The task is to find the pressure at which the change in volume per atom of SnBi2Te4 (I-4m2) reaches -6.81 %, within 0.30 %. Calculations with PBE in GPAW answer it. Only 1, 2, 3 and 4 GPa can be used. Other settings are not available for runs.

The search starts at 4 GPa. The result is -8.67 %.

Run one sat at the edge of the available settings. It came out too low. The remaining candidates all lie on one side. Next is 3 GPa. Its value is -6.83 %. This is within the tolerance. The search ends.